The question was which shear strain between [001] and [110] gave Na3SbS4 (I-43m) a mean nearest-neighbour distance of 2.562 Å, within 0.002 Å. It was answered with calculations using PBEsol in Quantum ESPRESSO. The workflow allowed runs at 0, +2.25, +4.5 and +6.75 % and at no other settings.

A first calculation was made at 0 %. The result was 2.568 Å. A value that was too high came from the first run, which had used the setting at the end of the range. The search therefore continued with +4.5 % on the only side left, and this run gave 2.552 Å. From the last two runs, a linear estimate placed the target near +1.7 %. The nearest available setting, +2.25 %, gave 2.559 Å. The workflow stopped without success. Neither 0 % nor +2.25 %, adjacent among the available settings, gave a result within the tolerance, although the target of 2.562 Å lay between them. +2.25 % was the closer, giving 2.559 Å. A linear estimate put the matching setting at about +1.5 %.